Exercise: search 10 crystals that contain yttrium for an energy of the first bright exciton of 5.252 eV. The tolerance is 0.070 eV. We calculate one candidate at a time with HSE06+BSE in VASP. Before these calculations, all structures had been relaxed with r2SCAN. Earlier calculations give the refractive index at 589 nm with excitons of each candidate. The table below lists these values.

\begin{tabular}{lr}
\hline
candidate & refractive index at 589 nm, with excitons \\
\hline
YCuO2 (R-3m) & 2.351 \\
YTaO4 (C2/c) & 2.170 \\
NaYO2 (R-3m) & 2.003 \\
YNbO4 (I4\_1/a) & 2.202 \\
YVO4 (I4\_1/a) & 2.213 \\
YVO4 (I4\_1/amd) & 2.071 \\
YTaO4 (P2/c) & 2.187 \\
YAgO2 (R-3m) & 2.366 \\
YScV2O8 (I-4) & 2.333 \\
YNbO4 (C2/m) & 2.117 \\
\hline
\end{tabular}

For crystals that contain yttrium, earlier results link the refractive index at 589 nm with excitons to the energy of the first bright exciton. A higher refractive index at 589 nm with excitons mostly comes with a lower energy of the first bright exciton. The search follows this trend.

First we take YNbO4 (I4_1/a). Its energy of the first bright exciton is 4.897 eV. We are below the target. We therefore move to a lower refractive index at 589 nm with excitons. The candidate YTaO4 (C2/c) has 2.170 and gives 5.295 eV. The result agrees with the target 5.252 eV within the tolerance. The search ends with this crystal after two runs.